The task was to find which of 11 crystals of three elements has a bulk modulus of 283 GPa, within 8 GPa. The bulk modulus was calculated for one candidate at a time with PET-OMAD-S in UPET 0.3.1. Values of volume per atom for all candidates, taken from previous calculations, were as follows.

| candidate | volume per atom (Å³) |
|---|---|
| TaNbMo2 (Heusler) | 16.31 |
| Si3Ge3Sn2 (P3m1) | 24.29 |
| Hf5Nb2N7 (C2/m) | 11.16 |
| TaNbN2 (P-6) | 11.29 |
| Hg4TeS3 (P-43m) | 27.53 |
| NbSi3C4 (P3m1) | 11.26 |
| Ge3TeSe2 (P2/m) | 22.95 |
| ZrSn3O8 (R-3) | 11.27 |
| K2HF (P4/mmm) | 19.91 |
| AgPtMo6 (Pm-3) | 15.31 |
| YGaN2 (Cm) | 14.10 |

Previous results for crystals of three elements had shown that a larger volume per atom was mostly accompanied by a lower bulk modulus, and the next pick was based on this.

The first candidate was TaNbMo2, with a bulk modulus of 208 GPa. The value was below the target. TaNbN2 followed, with a smaller volume per atom of 11.29 Å³, and yielded 286 GPa. The requirement was met, and no further crystals were examined.